Using SevenNet-l3i5 in SevenNet 0.13.0, we search 11 bismuth-doped crystals for one with a substitution energy of 5.38 eV, allowing a deviation of 0.20 eV. Candidates are calculated one at a time.

For each candidate we already have the distance to the site's neighbours from previous calculations:

| candidate | crystal structure | defect | mean distance to neighbours (Å) |
|---|---|---|---|
| ScAuSn | half-Heusler | Bi-doped, cell of 24 atoms | 2.88 |
| MgZnSn2O6 | R3 | Bi-doped, cell of 40 atoms | 2.30 |
| Si3Sn3N8 | P-6 | Bi-doped, cell of 28 atoms | 2.16 |
| Sr4SnO6 | R-3c | Bi-doped, cell of 44 atoms | 2.26 |
| Cu2HgSnSe4 | I-42m | Bi-doped, cell of 40 atoms | 2.79 |
| Si7Ge | Amm2 | Bi-doped, cell of 32 atoms | 2.65 |
| MgCu4Sn | F-43m | Bi-doped, cell of 24 atoms | 3.03 |
| KLuS2 | C2/m | Bi-doped, −1.5% biaxial strain in the (10-10) plane, cell of 36 atoms | 2.98 |
| MgO | rock salt | Bi-doped, cell of 32 atoms | 2.38 |
| Ag2Se | P2_12_12_1 | Bi-doped, cell of 24 atoms | 3.02 |
| BeSe | wurtzite | Bi-doped, −3% biaxial strain in the (0001) plane, cell of 36 atoms | 2.42 |

For bismuth-doped crystals, a larger distance to the site's neighbours has mostly gone together with a lower substitution energy in earlier results, and this helps us decide which candidate to try.

We begin with Bi-doped MgZnSn2O6. Its substitution energy comes out as 1.96 eV. The value lies below the target. We therefore choose a crystal with a smaller distance to the site's neighbours, namely Bi-doped Si3Sn3N8 (2.16 Å), which gives 5.27 eV. Since this is close enough to 5.38 eV, we have found the crystal and stop here after two runs.